Our target is a volume per atom of 20.1 Å³, within 0.8 Å³, among 13 crystals of space group P6_3mc. The volume per atom is calculated one crystal at a time with PBE in VASP. The table below gives the mean atomic mass of each candidate, which is known beforehand.

```
candidate  mean atomic mass (u)
Al2GaN3                      28
RbNaAs                       61
GaSi2                        42
MgO                          20
HfAl2N3                      46
GaN                          42
Mg2CdTe3                     91
Ge                           73
Ge2Sn                        88
CaPtSe2                      98
AlP2                         30
Zn2CdTe3                    104
Mg2BeS3                      26
```

Among crystals of space group P6_3mc, a higher mean atomic mass mostly goes with a larger volume per atom, according to earlier results. That helps us pick the next candidate.

We begin with AlP2, which gives 16.0 Å³.

Since the result is below the target, we pick GaSi2, with a higher mean atomic mass of 42 u. Result: 18.5 Å³.

Going by a straight line through the last two points, a mean atomic mass of about 50 u should hit the target. The nearest candidate left is HfAl2N3 (46 u), giving 12.2 Å³.

Contrary to the tendency, the result for HfAl2N3 moves away from the target. Other factors besides the mean atomic mass matter, and we go on. Since the result is below the target, we pick Ge, with a higher mean atomic mass of 73 u. Result: 20.4 Å³.

That is within the tolerance, so the search is over.